# Determination of the share of Li replaced by Na that yields a prescribed formation energy in LiH2ClO (Cmcm)

For LiH2ClO (Cmcm), the share of Li replaced by Na giving a formation energy of -1.4090 eV/atom within 0.0010 eV/atom is searched for, using SevenNet-0 as implemented in SevenNet 0.13.0. The settings considered here are restricted to 0, 25, 50, 75 and 100 %.

An initial run is made at 100 % and results in -1.3961 eV/atom. The first calculation used the setting at one end of the range and gave a value above the target. The search was accordingly restricted to the remaining side, where 75 % yielded -1.3985 eV/atom. Since the target was approached but not reached, the setting is moved further, to 50 %, resulting in -1.4015 eV/atom. The change was in the correct direction but insufficient. A run further on, at 25 %, yields -1.4084 eV/atom. The target is thus reached within the tolerance, and the search was completed after four runs.